# Mean nearest-neighbour distance of Be4I5Br3 (P1) and the pressure required for a given value

This entry determines, by calculations with r2SCAN+D3(BJ) in GPAW, the pressure that brings the mean nearest-neighbour distance of Be4I5Br3 (P1) to 2.2797 Å within 0.0008 Å. The settings open to calculation are restricted to 0, 0.5, 1 and 1.5 GPa.

The initial run is made at 0 GPa and gives 2.2904 Å.

It is known that pressure usually brings the atoms closer together. With the current value too high, the appropriate next setting is therefore 1 GPa, giving 2.2816 Å.

The last step went the right way but not far enough, so the next run is at 1.5 GPa, further on. It gives 2.2776 Å.

Between the adjacent settings 1 GPa and 1.5 GPa the result passes through the target of 2.2797 Å, but neither value is within the tolerance. The best available is 1 GPa, at 2.2816 Å. By linear interpolation the target would be reached at about 1.24 GPa.